Reaching a set density in Zn4CdSe3S2 (R3m) by changing the biaxial strain in the (0001) plane

The question is at which biaxial strain in the (0001) plane the density of Zn4CdSe3S2 (R3m) reaches 5.08 g/cm³, within 0.02 g/cm³. We answer it with PBEsol calculations in VASP. The available runs are at -2.4, -1.2, 0, +1.2 and +2.4 % only.

Starting from +2.4 %, we obtain 4.89 g/cm³. We are too low at the moment. We know that stretching a crystal usually lowers its density. That points to 0 %, which gives 5.05 g/cm³. We moved toward the target but not far enough. The next run, at -1.2 %, gives 5.13 g/cm³. -1.2 % and 0 % are neighbouring settings, and the target of 5.08 g/cm³ lies between their results. Neither result is within the tolerance, though. The closer one is 0 %, at 5.05 g/cm³. A straight line between the two results reaches 5.08 g/cm³ at about -0.5 %.